The target is a volume per atom of 19.601 Å³ for Ga2NiS4 (C2/m), with a tolerance of 0.008 Å³. The setting varied is strain along [010] under uniaxial stress. Each run is a rev-vdW-DF2 calculation in VASP. Only 0, +0.5, +1 and +1.5 % can be used as settings.

The first run, at 0 %, gives 19.445 Å³. The value so far is too low. It is known that stretching a crystal usually gives it more volume. The next setting is therefore +1 %. It gives 19.546 Å³. The next setting comes from a straight line through the last two runs, which gives about +1.54 %. The nearest available choice is +1.5 %. The run there gives 19.598 Å³. The result meets the target within the tolerance. No further runs are needed.